**Finding the volume per atom at which Al (fcc) reached a chosen pressure**

In this example we wanted to know at which volume per atom the pressure of Al (fcc) reached −3 GPa, within 1 GPa. We answered this with RPBE calculations in the unnamed plane-wave code. We could only run calculations at 16.603, 16.808, 17.461 and 18.804 Å³, so we limited the search to these settings.

We started at 18.804 Å³ and got −6 GPa.

We were too low at this stage. Since a smaller volume means a higher pressure, we moved to 17.461 Å³, on the side that should correct this. That run gave −3 GPa. The value lay within the tolerance, and the search was complete after two runs.